Search among crystals of space group P-3m1 that contain carbon by Debye temperature

Which of 12 crystals of space group P-3m1 that contain carbon has a Debye temperature of 674.9 K, within 7.0 K, is determined by calculating the Debye temperature for one candidate at a time with PET-OMAD-S in UPET. The mean atomic mass is already known for each candidate and is listed below.

| candidate | mean atomic mass (u) |
|---|---|
| TaNbC2 | 74.5 |
| Hf2TaC3 | 95.7 |
| Ta2VC3 | 74.8 |
| CaAl2C2 | 23.6 |
| Ta5VC6 | 85.6 |
| V4AsPC2 | 41.7 |
| Ta2NbC3 | 81.8 |
| SrAl2C2 | 33.1 |
| HfMoC2 | 74.6 |
| Sc3C2I | 47.6 |
| Hf2TaC2N | 96.0 |
| BaAl2C2 | 43.1 |

Among crystals of space group P-3m1 that contain carbon, a higher mean atomic mass has mostly gone with a lower Debye temperature in earlier results. The choice of candidate is guided by this.

Calculation of the first candidate, Hf2TaC2N, yields 514.5 K. As the last value lies below the target, Sc3C2I, with a lower mean atomic mass of 47.6 u, follows. It yields 504.9 K. The result for Sc3C2I moved away from the target, against the rule of thumb, so the mean atomic mass is not all that counts. The search is continued. A lower mean atomic mass is sought because the last value is too low. The candidate CaAl2C2 (23.6 u) is taken and gives 823.7 K. A straight-line estimate through the last two results gives a mean atomic mass of about 34.8 u. The nearest remaining candidate, SrAl2C2 at 33.1 u, yields 672.3 K. The crystal sought is thereby found, and no further candidates are examined.